Among 10 crystals of four elements, we calculate the minimum direct gap of one candidate at a time with PBEsol in VASP, looking for one within 0.090 eV of 2.487 eV. Previous calculations provide a starting point: the volume per atom of each candidate, shown here.

```
candidate,volume per atom (Å³)
RbYCdN2 (P222),24.10
Al2GaInO6 (P-3m1),10.26
NaH2IO2 (Cmcm),14.16
Al6GaAs6P (Cm),22.52
TaNbBi2O8 (Pm),13.92
CuSbC2O6 (R-3),11.06
Mg4TeSe2S (P3m1),26.82
MgCu2SnS4 (I-42m),20.24
GeSnCO (R3m),14.60
Mg2HfTiO6 (I4/m),11.17
```

The choice is guided by a pattern seen earlier in crystals of four elements. Those whose volume per atom is larger mostly have a smaller minimum direct gap. We start with Mg2HfTiO6, which comes out at 2.585 eV. That is too high, so the next pick has a larger volume per atom: NaH2IO2, at 14.16 Å³. It gives 2.494 eV. So this is the crystal we set out to find, and it took two runs to get there.